Search over share of N replaced by C for a target maximum zone-centre vibration frequency of TaNbN2 (Pm)

At which share of N replaced by C does the maximum zone-centre vibration frequency of TaNbN2 (Pm) reach 764.22 cm⁻¹, within 9.00 cm⁻¹? MACE-MPA-0 calculations in MACE 0.3.16 answer this. The answer is limited to the computed settings, which are 0, 16.7, 66.7, 83.3 and 100 %.

A first calculation at 66.7 % yields 718.58 cm⁻¹. The value lies below the target, and a probe at 83.3 % follows to find the direction. It returns 738.85 cm⁻¹. The last step went the right way but not far enough, so 100 % is next. It gives 762.03 cm⁻¹. This is within the tolerance of the target, and the search ends after three runs.